## Finding the share of S replaced by Se that gives CdHg5S6 (Pm) a desired mean nearest-neighbour distance

Calculations with PBE in the unnamed plane-wave code are used to determine the share of S replaced by Se at which CdHg5S6 (Pm) reaches a mean nearest-neighbour distance of 2.609 Å, allowing a deviation of 0.006 Å. Calculations are available only at 0, 16.7, 50, 83.3 and 100 %, so the answer can be given only in terms of these settings.

The first run, at 100 %, gives 2.702 Å. With the first run at one end of the range producing a value that was too high, only settings lying on one side were left to examine. Of these, 83.3 % came next, and the result was 2.664 Å. A linear estimate based on the last two runs puts the target near 59 %. Since the closest setting available is 50 %, the run is made there, with a result of 2.623 Å. The change went the right way without going far enough, so a run further along, at 0 %, follows. It gives 2.586 Å. The last two runs, joined by a straight line, suggest that the target lies at about 31 %. The next run therefore uses 16.7 %, the nearest setting available, and gives 2.593 Å. Since the target of 2.609 Å falls between the results at 16.7 % and 50 %, two adjacent settings, and neither is within the tolerance, the search concludes without a match. The nearer of the two is 50 %, which gave 2.623 Å, and a linear interpolation suggests that the target would be reached near 34 %.